Selecting by minimum direct gap among crystals that contain silicon

I sought, among 10 crystals that contain silicon, a crystal with a minimum direct gap of 0.52 eV within 0.09 eV. The minimum direct gap was computed with rVV10 in VASP, one candidate at a time. Before these calculations, I relaxed the structures with a different method, PBEsol. The following table shows the mean atomic mass for each candidate, known in advance.

\begin{tabular}{lr}
\hline
candidate & mean atomic mass (u) \\
\hline
CdCu2SiTe4 (I-42m) & 97.2 \\
SiGe5C6 (P31m) & 38.6 \\
Si11Ge (P3m1) & 31.8 \\
In2Si2O7 (C2/m) & 36.2 \\
TiSi2C3 (P3m1) & 23.3 \\
HfSi2C3 (P3m1) & 45.1 \\
SiGe (wurtzite) & 50.4 \\
SiGe5N8 (Pm) & 35.9 \\
Si4GeSnN8 (Pm) & 29.7 \\
SiGe (Cm) & 50.4 \\
\hline
\end{tabular}

Among crystals that contain silicon, a higher mean atomic mass has mostly gone together with a smaller minimum direct gap in earlier results, and I let this guide my choice. The search starts with CdCu2SiTe4. Its minimum direct gap is 0.36 eV. As the value is too low, I went on to SiGe (wurtzite), whose mean atomic mass of 50.4 u is lower. The calculation gives 0.46 eV. This crystal is the one sought, and two runs were enough to find it.